The volume per atom of Mo4Se7S (Pm) should come to 18.476 Å³, within 0.090 Å³. Calculations in VASP 6.6.1 with PBE+D3(BJ) show at which biaxial strain in the (001) plane this happens. Runs are possible only at -3, -1.5, 0, +1.5 and +3 %.

A run at 0 % opens the search with 19.437 Å³.

With the value too high, the search turns to -3 %, because stretching a crystal usually gives it more volume. The run gives 18.498 Å³. That is within the tolerance. The search ends after two runs.